**Bi2Te3 (R-3m): tuning the mean nearest-neighbour distance through the share of Te replaced by Se**

Calculations with rVV10 in the unnamed plane-wave code are used to find a share of Te replaced by Se for Bi2Te3 (R-3m). At that setting, the mean nearest-neighbour distance should equal 3.0664 Å within 0.0100 Å. Calculations are available only at the following settings: 0, 33.3, 66.7, 83.3 and 100 %.

The first setting is 100 %. It gives 2.9556 Å. The value from the first run is too low. That run used the outermost setting, so nothing lies further in that direction. We therefore turn to 83.3 %, and obtain 2.9720 Å. The step was in the right direction but too small. The next setting is 66.7 %. There the value is 2.9907 Å. This moved toward the target but stopped short. A run further along, at 0 %, gives 3.1602 Å. A straight line through the last two runs reaches the target at about 37 %. The nearest available setting is 33.3 %. It gives 3.0715 Å. This lies within the tolerance of the target, so the search ends.